Let's search 13 crystals that contain boron for one whose band gap comes to 2.0 eV, within 0.2 eV, calculating one candidate at a time with HSE06 in VASP. One thing to keep in mind is that the structures were relaxed beforehand with a different method, r2SCAN. Each candidate comes with a known mean atomic mass:

```json
[
  {"candidate": "Sc2PbB2O7 (R32)", "mean atomic mass (u)": 35.89},
  {"candidate": "AlIn2B2Sb5 (C222_1)", "mean atomic mass (u)": 88.70},
  {"candidate": "LaFe3B4O12 (R32)", "mean atomic mass (u)": 27.08},
  {"candidate": "SrAl2B2O7 (R32)", "mean atomic mass (u)": 22.93},
  {"candidate": "BP (zinc blende)", "mean atomic mass (u)": 20.89},
  {"candidate": "Sc3Al3In5BN12 (P31m)", "mean atomic mass (u)": 40.37},
  {"candidate": "GaB2N3 (P3m1)", "mean atomic mass (u)": 22.23},
  {"candidate": "AlB2N3 (P3m1)", "mean atomic mass (u)": 15.10},
  {"candidate": "FeB2 (Pnma)", "mean atomic mass (u)": 25.82},
  {"candidate": "Al5BAs6 (P3m1)", "mean atomic mass (u)": 49.60},
  {"candidate": "YSc4BN6 (P2/m)", "mean atomic mass (u)": 30.30},
  {"candidate": "Ga4BSb2As3 (R3m)", "mean atomic mass (u)": 75.80},
  {"candidate": "B7P2N5 (I-4m2)", "mean atomic mass (u)": 14.83}
]
```

Earlier results for crystals that contain boron show that those with a higher mean atomic mass mostly have a smaller band gap, so we use that to choose.

Our first calculation is for Al5BAs6, which comes to 0.9 eV. The result lies below the target. The next candidate therefore has a lower mean atomic mass, namely Sc2PbB2O7 at 35.89 u, and gives 5.6 eV. Drawing a straight line through these two points, the target falls near a mean atomic mass of 46.39 u. Closest among the remaining crystals is Sc3Al3In5BN12 (40.37 u), which gives 2.1 eV. That matches 2.0 eV, so the search ends here after three runs.